### Search for a given basal-plane product of resistivity and mean free path among crystals that contain aluminium

Calculations with PBE in Quantum ESPRESSO, done one candidate at a time, are used to find which of 13 crystals that contain aluminium has a basal-plane product of resistivity and mean free path of 9.3 ×10⁻¹⁶ Ω m² within 0.5 ×10⁻¹⁶ Ω m².

From earlier calculations, the Fermi velocity of every candidate is already known:

| candidate | mean Fermi velocity (×10⁵ m/s) |
|---|---|
| NbAl (I4_1/amd) | 4.29 |
| Al2PN (R-3m) | 8.15 |
| AlP2 (P6/mmm) | 11.30 |
| Al3Co (P-3m1) | 4.30 |
| Al2AsP (R-3m) | 7.14 |
| Ti2AlCu (P3m1) | 2.58 |
| TiAl (I4_1/amd) | 3.05 |
| V2AlCu (P3m1) | 2.30 |
| AlRu (CsCl type) | 5.44 |
| Al2PtRh (P4/mmm) | 6.03 |
| AlSb (I4_1/amd) | 10.34 |
| Al3Cu (R-3m) | 10.17 |
| AlWN2 (P3m1) | 2.39 |

Among crystals that contain aluminium, a higher Fermi velocity has mostly gone with a smaller basal-plane product of resistivity and mean free path in earlier results, and the search uses this to choose.

The first candidate is Al2PtRh, with a basal-plane product of resistivity and mean free path of 7.6 ×10⁻¹⁶ Ω m².

Since the result falls short of the target, AlRu follows, its Fermi velocity being lower at 5.44 ×10⁵ m/s. The result is 5.8 ×10⁻¹⁶ Ω m².

Against expectation, the result for AlRu moves away from the target, so Fermi velocity is not the only influence. With the result too low, TiAl is chosen for its lower Fermi velocity of 3.05 ×10⁵ m/s. It returns 26.6 ×10⁻¹⁶ Ω m².

On a straight line through the previous two results, the target falls at a Fermi velocity of about 5.04 ×10⁵ m/s. Next is Al3Co (4.30 ×10⁵ m/s), giving 9.1 ×10⁻¹⁶ Ω m².

The search ends here, since this crystal meets the target of 9.3 ×10⁻¹⁶ Ω m².